### Picking out one of the crystals of space group Cm by its density

Here we have 16 crystals of space group Cm, and we want the one whose density is 5.860 g/cm³, within 0.400 g/cm³. We'll compute density candidate by candidate with SevenNet-l3i5 in SevenNet. What we do know up front is the mean atomic mass of every candidate:

```
candidate,mean atomic mass (u)
Ta4Co6CuRh,104
Ga2Ni3Sn2,79
Mg4ZnCd2O7,36
WSiGe,95
GaInBiP,106
Cd4Te3Se,114
LaTi2BiO6,54
Si4C,25
W6MoN7,93
Zn2SeS,60
Zn2SnO3,50
AlGaO3,29
TiW3Si5,82
Na4SiGeO6,24
HfTi3O8,38
Mg2Zn3CdO6,38
```

So to pick the next candidate, we lean on what earlier results show for crystals of space group Cm: those with a higher mean atomic mass mostly have a higher density. We begin with Mg4ZnCd2O7 and get a density of 5.390 g/cm³. Since the result is below the target, we pick HfTi3O8 with its higher mean atomic mass of 38 u. That gives 5.036 g/cm³. So HfTi3O8 took us further from the target, even though mean atomic mass said otherwise. Mean atomic mass is only a rough guide, and the search continues. Since the result is below the target, we pick Zn2SnO3 with its higher mean atomic mass of 50 u. That gives 5.652 g/cm³. That's within the tolerance of the target, so we have found our crystal.